Here I determine, with PBEsol calculations in Quantum ESPRESSO, the biaxial strain in the (100) plane at which Ni3PdSn4 (Pm) has a density of states near the Fermi level of 0.349 states/eV per atom within 0.009 states/eV per atom. The available settings are 0, +1, +2 and +3 %, and I have no runs between them.

The first run, at +2 %, gives 0.323 states/eV per atom. The result lies below the target, but the direction is not yet clear from one run, so I try +1 %. That gives 0.294 states/eV per atom. A linear estimate from the last two runs puts the target near +2.9 %, so I run at +3 %, the closest available setting. It gives 0.366 states/eV per atom. None of the available settings gives a result within the tolerance. The target of 0.349 states/eV per atom sits between the values for +2 % and +3 %, which are neighbours. Of the two, +3 % is closer, at 0.366 states/eV per atom. Drawing a straight line between them, I estimate the target at about +2.6 %.